## Finding a target band gap among crystals that contain aluminium

Which of 12 crystals that contain aluminium has a band gap of 2.0 eV, within 0.2 eV? I calculated the band gap with G0W0@PBE in VASP 6.6.1, one candidate at a time. The crystal structures come from an earlier relaxation with PBE. I already had the mean atomic mass for each candidate, as given below.

```
candidate   structure  mean atomic mass (u)
Al5InN6          P31m                  27.8
Al2BAs2P         Imm2                  40.9
Sc3AlGa2N6       P3m1                  32.1
AlInO3         I4/mcm                  38.0
YSc2AlO6           R3                  30.2
ScAl3O6         P-3m1                  22.2
Ga3AlAs4         Amm2                  67.0
Al2InSb3         P3m1                  89.0
AlGaIn2S6          R3                  51.9
Al2O3             R-3                  20.4
LiHf2AlO6        Pmm2                  48.7
LiAlAs2O7          C2                  26.9
```

I relied on a trend seen in earlier results for crystals that contain aluminium: where the mean atomic mass is higher, the band gap mostly falls.

A first run for Al2BAs2P gives 1.3 eV.

The result lies below the target, so the next candidate was AlInO3, with a lower mean atomic mass of 38.0 u. Its result is 1.6 eV.

Since the result is too low, the next candidate has a lower mean atomic mass. I chose YSc2AlO6 (30.2 u), which gives 6.6 eV.

A straight line through the last two results puts the target at a mean atomic mass of about 37.4 u. Of the remaining candidates, Sc3AlGa2N6 comes closest (32.1 u), and it gives 3.5 eV.

I made four runs in total and did not find the crystal I was looking for. By the rule behind the search and the values obtained, its mean atomic mass should lie between 32.1 u and 38.0 u. None of the candidates left untried falls in that window. The nearest value came from AlInO3, with 1.6 eV.